PET-OMat-S calculations in UPET locate the share of Hf replaced by Zr that gives Hf3N4 (Fd-3m) a formation energy of -1.702 eV/atom, within 0.006 eV/atom. We can run calculations only at 0, 16.7, 50, 83.3 and 100 %.

The first run, at 50 %, gives -1.675 eV/atom. The value exceeds the target. A single run gives no direction, so we try 83.3 % next and get -1.627 eV/atom.

The straight line through the two latest runs hits the target at about 31 %. We take 16.7 %, the nearest setting, and obtain -1.699 eV/atom. This lies within the tolerance around the target of -1.702 eV/atom, so the search stops after three runs.